We set out to find which pressure gives ZnHgTeS (R3m) a change in volume per atom of −3.98 %, within 0.40 %, by calculating with PBE in VASP. Only certain settings are open to the calculations here, namely 2, 4, 6 and 8 GPa.

At 4 GPa, the starting point, the result is −7.01 %.

The result lies below the target. To learn which way to move, we need a second point, so the next run is at 8 GPa. It comes out at −11.95 %.

On a straight line through the last two points, the target falls at about 1.5 GPa. The closest setting we can use is 2 GPa, and it yields −3.86 %.

The result is within the tolerance, so the search finishes after three runs.